Task: find the biaxial strain in the (100) plane at which the volume per atom of TiTaSi3Ge (C2) reaches 14.34 Å³, within 0.04 Å³. Each trial is a PBE calculation in VASP 6.6.1. The settings that can be run are -3.6, -2.4, -1.2 and 0 %, and nothing in between.

We start at 0 % and obtain 14.88 Å³. So far the result is too high, and it is known that stretching a crystal usually gives it more volume. The search therefore continues with -2.4 % and obtains 14.32 Å³. This result lies within the tolerance, and the search ends here. If one interpolates between the runs, 14.34 Å³ itself falls at about -2.31 %.